Finding the biaxial strain in the (11-20) plane that gives ZnTe (wurtzite) a chosen density

We want to find the biaxial strain in the (11-20) plane at which ZnTe (wurtzite) has a density of 5.59 g/cm³, with a tolerance of 0.01 g/cm³. To do this, we run PBEsol calculations in the unnamed code at several settings. Runs were not possible at arbitrary settings. We could use 0, +1, +2 and +3 % and no others.

Our first calculation is at +3 %. The result is 5.52 g/cm³. The result so far is too low. Since stretching a crystal usually lowers its density, the next setting should lie on the side that corrects this, so we ran +1 %, which gave 5.67 g/cm³.

From a linear estimate based on the last two runs, about +2.1 % should reach the target. The closest setting available is +2 %, giving 5.60 g/cm³. The value is within the tolerance, which completes the search after three runs.